# Which biaxial strain in the (001) plane gives WO3 (P4/nmm) the wanted mean nearest-neighbour distance

The target is a mean nearest-neighbour distance of 1.8261 Å for WO3 (P4/nmm), within 0.0010 Å, and the setting to find is the biaxial strain in the (001) plane. The runs used PBEsol in VASP 6.6.1. The setup allows runs at -3, -2, -1 and 0 % and at no other settings.

At 0 %, the first run gives 1.8367 Å. The value so far is too high. Since stretching a crystal usually moves its atoms apart, the next run was -1 %, which gave 1.8258 Å. That is close enough to 1.8261 Å, so no further runs are needed. Interpolated between the runs, the value 1.8261 Å falls at about -0.97 %.